A search for a wanted elastic constant C11 among crystals that contain gallium

The task is to find, among 11 crystals that contain gallium, a crystal with an elastic constant C11 of 136.4 GPa. The tolerance is 10.0 GPa. The calculations use PET-OMAD-S+D3(BJ) in UPET, one candidate at a time. The volume per atom of every candidate is known from earlier calculations. It is shown below.

```
candidate            volume per atom (Å³)
Y2GaInN4 (P-42m)                    15.19
AlGaIn4N6 (P3m1)                    13.70
Ga6As5P (P3m1)                      21.55
GaBiSO6 (P312)                      11.07
AlGa2P3 (I-4m2)                     19.69
AlGaInP3 (P3m1)                     21.34
Al2Ga2Te2SeS (P3m1)                 25.12
AlGaIn4P6 (P3m1)                    23.01
AlGaIn4As6 (P3m1)                   25.58
ScAl2GaN4 (R-3m)                     9.09
AlGa2N3 (P3m1)                      10.89
```

Within crystals that contain gallium, crystals with a larger volume per atom mostly show a lower elastic constant C11. This comes from earlier results. It guides which candidate we try. The first candidate is AlGa2P3. Its elastic constant C11 comes out at 153.5 GPa. The result is too high. The search moves to a larger volume per atom. The next candidate is AlGaInP3, at 21.34 Å³. It yields 133.4 GPa. This is within the tolerance of the target. This crystal is the one we were looking for.